Search among 12 crystals of space group P6_3/m for a mean nearest-neighbour distance of 2.598 Å, within 0.040 Å. Each mean nearest-neighbour distance is calculated separately, with PBEsol in GPAW. For each candidate the mean atomic mass is available in advance:

| candidate | mean atomic mass (u) |
|---|---|
| Ge3N4 | 39.13 |
| YCl3 | 48.81 |
| Sr3AlN3 | 47.41 |
| Nb3S4 | 58.14 |
| KMo3S3 | 60.45 |
| InMo3Te3 | 112.21 |
| KMo3Te3 | 101.39 |
| TlMo3Te3 | 125.00 |
| RbMo3Te3 | 108.02 |
| Si3N4 | 20.04 |
| Nb3Te4 | 112.73 |
| Nb3Se4 | 84.94 |

The choice rests on earlier results for crystals of space group P6_3/m. In these, the mean atomic mass and the mean nearest-neighbour distance mostly rise together. The first candidate is InMo3Te3. Its mean nearest-neighbour distance comes out at 2.821 Å. Too high. Next comes a crystal with a lower mean atomic mass, Nb3Se4 (84.94 u). Result: 2.586 Å. The tolerance is met, so this is the crystal we wanted.